We want to find the strain along [111] under uniaxial stress at which ZnS (zinc blende) has a mean nearest-neighbour distance of 2.305 Å, allowing 0.001 Å either way. Each run is a calculation with revPBE+D3(BJ) in CP2K. Runs are available at -1, 0, +1 and +2 % and at no other settings.

We start at +2 % and get 2.320 Å. The value so far is too high. We know that stretching a crystal usually moves its atoms apart, so the next setting to try is +1 %. It gives 2.318 Å. That was a step the right way but too small. Going on to −1 % gives 2.305 Å. That result is close enough to 2.305 Å, and we can stop.